### Search for a target formation energy among crystals of space group Imm2

Which of 12 crystals of space group Imm2 has a formation energy of -2.0499 eV/atom, within 0.0700 eV/atom? To answer this, the formation energy is computed for each candidate in turn, with MACE-MPA-0+D3(BJ) in MACE 0.3.16. The volume per atom of each candidate, known from earlier calculations, is listed in the following table.

```
candidate  volume per atom (Å³)
HfSi2SnO8                 10.13
YScGaN3                   11.78
Ga3SbP2                   22.68
ScPb2BiO6                 14.80
In5AsP4                   26.43
LaSc3S6                   21.83
MgZn2O3                   12.04
CdHg4Te5                  35.30
Al2GaAsP2                 21.01
GaIn2AsP2                 24.85
WMoTeS3                   19.54
Al4GaSb5                  28.88
```

Previous results for crystals of space group Imm2 show volume per atom and formation energy rising together in most cases, those with a larger volume per atom having a higher formation energy. This was used to direct the search.

The first candidate is HfSi2SnO8, with a calculated formation energy of -2.7294 eV/atom. The result lies below the target, so MgZn2O3, whose volume per atom is larger at 12.04 Å³, is calculated next. It yields -1.9947 eV/atom. As the result lies within the tolerance, the search ended with this crystal.